The question is at which strain along [001] under uniaxial stress the volume per atom of Al5Ni2CuRu2 (P2/m) reaches 12.633 Å³, within 0.010 Å³. We answer it with PBEsol calculations in VASP. The set of possible runs is limited to -2.4, -1.2, 0, +1.2 and +2.4 %.

Starting at 0 %, the result is 12.572 Å³. The current value is too low. It is known that stretching a crystal usually gives it more volume. Following that, the next setting is +1.2 %, with a result of 12.631 Å³. At +1.2 %, with 12.631 Å³, we're within the tolerance, and we can stop after two runs.